A screen of crystals that contain hafnium for a chosen maximum zone-centre phonon frequency without LO shift

To find a crystal among 13 crystals that contain hafnium with a maximum zone-centre phonon frequency without LO shift of 183 cm⁻¹ to within 20 cm⁻¹, sequential PET-MAD-S 1.6 calculations were carried out in UPET.

The table below gives the known mean atomic mass of each candidate.

| candidate | structure | mean atomic mass (u) |
|---|---|---|
| HfRuTe | half-Heusler | 135.72 |
| HfTiN2 | Pmmn | 63.59 |
| Hf2VCN2 | P3m1 | 74.66 |
| HfTiPb2O6 | Pmm2 | 73.68 |
| HfTiSi4 | F222 | 56.45 |
| HfZnAu2S4 | I-42m | 95.76 |
| HfNb3Si2Ge2 | Pm | 82.33 |
| ZrHfSi2 | P4/mmm | 81.47 |
| HfPt4Ge | P-6m2 | 171.91 |
| BaHfSb2S2 | P4mm | 103.91 |
| LiHfGe | I4/mmm | 86.02 |
| Hf3Ti3CN5 | P2/m | 63.43 |
| HfNb2MoN4 | Pmm2 | 64.53 |

Previous results on crystals that contain hafnium showed the mean atomic mass and the maximum zone-centre phonon frequency without LO shift mostly moving in opposite directions, those with a higher mean atomic mass having a lower maximum zone-centre phonon frequency without LO shift. This guided the search.

The first candidate was HfTiN2, with a calculated maximum zone-centre phonon frequency without LO shift of 574 cm⁻¹.

The value lay above the target, and the search moved to a higher mean atomic mass. The candidate HfRuTe, with a mean atomic mass of 135.72 u, gave 199 cm⁻¹.

This value fell within the tolerance, so the crystal was accepted and the search was concluded.